Calculations with PET-OMat-S in UPET are used to determine the biaxial strain in the (100) plane at which TaNbMo2P4 (Imm2) has an in-plane stress of 2.732 GPa, to within 0.600 GPa. It should be kept in mind that the calculations were restricted to -1.6, -0.8, +0.8 and +1.6 %.

The first run, at -0.8 %, gives -3.438 GPa. The current value is too low, and the physics offers a clear guide here: more stretching needs more tensile stress. Following this, the search turns to +1.6 %, where the value is 6.177 GPa. A linear estimate from the last two results places the target near +0.74 %. We therefore run at +0.8 %, the closest available setting, and obtain 3.059 GPa. This meets the target of 2.732 GPa within the tolerance, which concludes the search after three runs.